Searching crystals of space group P-3m1 for a target band gap

We searched 11 crystals of space group P-3m1 for a band gap of 1.2 eV within 0.2 eV, calculating one candidate at a time with RPBE in PySCF. Relaxation of the structures was done earlier with PBEsol. Candidates and their mean atomic mass, known beforehand:

<table>
<tr><th>candidate</th><th>mean atomic mass (u)</th></tr>
<tr><td>Gd2O3</td><td>72.5</td></tr>
<tr><td>Cd3SeS2</td><td>80.1</td></tr>
<tr><td>La2SeO2</td><td>77.8</td></tr>
<tr><td>Lu2O3</td><td>79.6</td></tr>
<tr><td>BaPb2S3</td><td>108.0</td></tr>
<tr><td>Pb3SeS2</td><td>127.4</td></tr>
<tr><td>YGaIn4N6</td><td>58.5</td></tr>
<tr><td>Gd2SeO2</td><td>85.1</td></tr>
<tr><td>Hg3SeS2</td><td>124.1</td></tr>
<tr><td>BaSr2S3</td><td>68.1</td></tr>
<tr><td>Ga2O3</td><td>37.5</td></tr>
</table>

Earlier results show that, for crystals of space group P-3m1, the band gap is mostly smaller when the mean atomic mass is higher. This guides which candidate comes next.

1. First up is Gd2O3: 3.9 eV.
2. Too high. Next is Hg3SeS2, with the higher mean atomic mass of 124.1 u, giving 0.0 eV.
3. The last two results, joined by a straight line, suggest a mean atomic mass of roughly 108.2 u. The remaining candidate nearest to it, BaPb2S3 at 108.0 u, yields 1.2 eV.

The result is within tolerance, so this is the crystal sought, and the search ends after three runs.